Among 9 crystals of space group C2, we seek one whose band gap is 1.409 eV within 0.040 eV, calculating candidates one by one with PBE0@PBE in GPAW. All structures had been relaxed beforehand at the PBEsol level.

For each candidate, the mean atomic mass is available beforehand, as shown below.

| candidate | mean atomic mass (u) |
|---|---|
| MgZn4CdS6 | 49.2 |
| K2Hg3Ge2S8 | 72.1 |
| MgZn4CdO6 | 41.2 |
| MgZn4CdTe6 | 97.0 |
| CdHg2Te3 | 149.4 |
| Zn6Te2Se3S | 76.4 |
| Sn2CO6 | 38.4 |
| MgZn4CdSe6 | 72.7 |
| MgAl2Se2S2 | 42.9 |

In earlier results for crystals of space group C2, the mean atomic masses and band gaps have mostly moved in opposite directions, a higher mean atomic mass usually meaning a smaller band gap. The selection follows this pattern. First in line is MgZn4CdSe6, with a calculated band gap of 3.027 eV. To lower the result, a candidate with a higher mean atomic mass is needed, and CdHg2Te3 (149.4 u) is calculated next, giving 1.405 eV. This crystal therefore meets the requirement, and the search is complete.